We searched for the biaxial strain in the (10-10) plane that brought the density of ZnCO3 (R-3c) to 4.347 g/cm³, within 0.008 g/cm³, using PET-OMat-S calculations performed with UPET 0.3.1. The grid of settings comprised -3, -2, -1 and 0 % only.

The search began at 0 %, where the value was 4.243 g/cm³. The result was too low. It is known that stretching a crystal usually lowers its density. The search therefore moved to −2 %, and this run gave 4.350 g/cm³. This agreed with the target of 4.347 g/cm³ within the tolerance, and no more runs were needed after two runs.